The aim is to set the share of Hf replaced by Zr so that HfSi2 (Cmcm) reaches a lattice parameter a of 3.6648 Å, to within 0.0020 Å. Calculations with r2SCAN in the unnamed plane-wave code are used for this. Only a fixed set of settings is allowed: 0, 25, 50, 75 and 100 %.

To begin, we take 100 %. This yields 3.6885 Å. Starting at an extreme setting gave a value that was too high. Only one direction is now open. The next run uses 75 % and returns 3.6803 Å. A linear estimate from the last two points puts the target near 28 %. We run at 25 %, the closest setting on offer, and get 3.6635 Å. This meets the target of 3.6648 Å. We stop here.